We searched 12 crystals that contain carbon for one with a maximum zone-centre phonon frequency without LO shift of 746.06 cm⁻¹, within 10.00 cm⁻¹. Each candidate was calculated in turn with r2SCAN in the unnamed code.

We list below the mean nearest-neighbour distance of each candidate. The values come from earlier calculations.

| candidate | mean nearest-neighbour distance (Å) |
|---|---|
| HfNbMoC (P-6m2) | 2.380 |
| LiMgC12 (P6/mmm) | 1.566 |
| VWCN (P3m1) | 2.128 |
| Ti3InC (Pm-3m) | 2.291 |
| HfVSiC (P4/mmm) | 2.311 |
| Ge3C (P3m1) | 2.126 |
| ZrHfCN (P4/mmm) | 2.304 |
| GePb4C3 (P-4m2) | 2.378 |
| ZrVWC2 (R3m) | 2.135 |
| TaC (WC type) | 2.267 |
| TaSiC2 (R-3m) | 2.096 |
| TaNbC2 (P-3m1) | 2.270 |

The choice of candidates followed a trend from earlier results for crystals that contain carbon. In these, the maximum zone-centre phonon frequency without LO shift mostly falls as the mean nearest-neighbour distance rises.

The first calculation, for Ge3C, gives 622.01 cm⁻¹. To raise the result, we chose TaSiC2, whose mean nearest-neighbour distance is smaller (2.096 Å). This gives 751.41 cm⁻¹. This crystal meets the target of 746.06 cm⁻¹, and the search ends.